## YScN2 (P4/mmm): setting the mean nearest-neighbour distance by adjusting the strain along [100] under uniaxial stress

The aim was a mean nearest-neighbour distance of 2.358 Å for YScN2 (P4/mmm), within 0.002 Å, by adjusting the strain along [100] under uniaxial stress. All runs were PBE calculations in SIESTA 5.4.2. Bear in mind that the only settings available for runs are -4.5, -3, -1.5 and 0 %.

I started at 0 %, which gave 2.363 Å. So far the value had come out too high. As stretching a crystal usually moves its atoms apart, the sensible next step was -3 %, and that run gave 2.342 Å. The results at -3 % and 0 % bracket the target, so I went to -1.5 %, between them, and obtained 2.357 Å. That falls within the tolerance, so no further runs were needed.